Question: at which pressure does the volume per atom of CaCo2CO (Fmmm) reach 14.008 Å³, within 0.080 Å³? We answer this with PBE calculations in VASP. Runs can be done at 0, 2, 4 and 8 GPa and nowhere else. Any answer has to come from one of these settings.

Run 1 is at 0 GPa and gives 14.434 Å³. The last result is too high. The relevant physics is that pressure lowers the volume per atom. 4 GPa lies on the side this suggests. Its result is 13.582 Å³. From a linear estimate, the target lies at about 2.0 GPa. We pick 2 GPa, the nearest available setting, and get 13.985 Å³. That is close enough to 14.008 Å³. We stop after three runs.

This table gathers all runs described so far. Each row is one run, in order.

| pressure (GPa) | volume per atom (Å³) |
|---|---|
| 0 | 14.434 |
| 4 | 13.582 |
| 2 | 13.985 |